## Which biaxial strain in the (100) plane gives In2O3 (C2/m) the wanted density

The question here is which biaxial strain in the (100) plane brings the density of In2O3 (C2/m) to 6.899 g/cm³, within 0.010 g/cm³. I ran PBEsol in VASP 6.6.1 to find it. The available runs cover -2, -1, 0, +1 and +2 % and nothing in between.

My first calculation is at 0 %. It gives 6.970 g/cm³. At this point the value was too high, and it is known that stretching a crystal usually lowers its density. Following that, I tried +2 %, which gave 6.823 g/cm³. The linear estimate from the last two points is +1.0 %. I take +1 % as the nearest available setting. It gives 6.897 g/cm³. That is within the tolerance, so I ended the search here after three runs.